The aim was to find the biaxial strain in the (100) plane for which the density of RuO4 (C2/c) equals 3.67 g/cm³ to within 0.01 g/cm³. To this end, PET-MAD-S 1.6+D3(BJ) calculations were run with UPET. No runs can be carried out except at -1.5, -0.75, 0, +0.75 and +1.5 %.

The starting point was +0.75 %, for which 3.58 g/cm³ was found.
A value that is too low has been obtained up to this point. Since stretching a crystal usually lowers its density, the setting -0.75 % is selected next, and the result is 3.64 g/cm³.
The last two results, joined by a straight line, place the target at about -1.50 %. At -1.5 %, the nearest setting available, 3.67 g/cm³ was obtained.
The tolerance is met, and the search is concluded with three runs in total.

The runs are summarized below in chronological order.

```
strain (%)  density (g/cm³)
0.75                   3.58
-0.75                  3.64
-1.5                   3.67
```